Maximum zone-centre phonon frequency without LO shift as a criterion for choosing among crystals of four elements

For 15 crystals of four elements, the maximum zone-centre phonon frequency without LO shift is not yet known. The crystal that reaches 389 cm⁻¹, within 20 cm⁻¹, is located by calculating the candidates successively with PET-OMAD-S+D3(BJ) in UPET. For each of the candidates, the bulk modulus is already known from previous calculations and is shown below.

| candidate | structure | bulk modulus (GPa) |
|---|---|---|
| YSc2In2N5 | R3m | 186.8 |
| ScBi2SbS6 | R3m | 46.1 |
| Al4Te2SeS | P3m1 | 34.9 |
| NaSrIn3P4 | P-43m | 53.4 |
| ZrTiN2Cl2 | P2/m | 65.1 |
| InCuW2O8 | P2 | 148.9 |
| Al2Ga5InS8 | P3m1 | 41.5 |
| WMoTe2S2 | P-6m2 | 77.6 |
| BiSbTeSe2 | R3m | 48.2 |
| Y2Sc2AlN5 | R3m | 196.1 |
| Sb2TeSeS | R3m | 39.6 |
| MgZnHgS3 | P3m1 | 66.7 |
| AlAgSi2N4 | I-4 | 220.6 |
| AlGaInP3 | P3m1 | 78.9 |
| Y2GaInN4 | P-42m | 133.8 |

The choice follows a trend seen in earlier results for crystals of four elements, in which a higher bulk modulus mostly goes with a higher maximum zone-centre phonon frequency without LO shift. The first candidate is AlAgSi2N4, for which the maximum zone-centre phonon frequency without LO shift comes out as 885 cm⁻¹. Since the value is too high, MgZnHgS3 is calculated next, its bulk modulus (66.7 GPa) being lower. The result is 378 cm⁻¹. The search thus ends with this crystal, whose value matches the target of 389 cm⁻¹ within the tolerance.